Using PBEsol in the unnamed plane-wave code, I searched for the share of Te replaced by Se at which the lattice parameter a of FeTe2 (Pnnm) equals 5.00 Å, within a tolerance of 0.03 Å. Runs are possible only at the following settings: 0, 25, 50, 75 and 100 %.

The starting point was 25 %, where the result was 5.07 Å. This value is too high. As one run does not show which way to go, I tried 50 % next, which gave 4.94 Å. I was not able to find a setting that reaches the target. The results for 25 % and 50 %, which are adjacent among the available settings, bracket 5.00 Å without either being within the tolerance. The closest result is that of 50 %, 4.94 Å. On a straight line between the two, the target would be reached at about 38 %.